# V7WCN5 (Amm2): reaching a target mean nearest-neighbour distance by varying the shear strain between [100] and [010]

Question: at which shear strain between [100] and [010] does the mean nearest-neighbour distance of V7WCN5 (Amm2) reach 1.998 Å, within 0.001 Å? Calculations with SevenNet-0 in SevenNet 0.13.0 answer it. Runs are available only at 0, +1.8, +3.6 and +5.4 %.

Run 1 at 0 % gives 2.020 Å. The first run sat at an extreme setting and came out too high. That leaves settings on one side only. +3.6 % is next. It gives 2.008 Å. The last two runs, joined by a straight line, point to about +6.6 %. The closest available setting is +5.4 %, which gives 1.997 Å. This is within the tolerance. The search ends.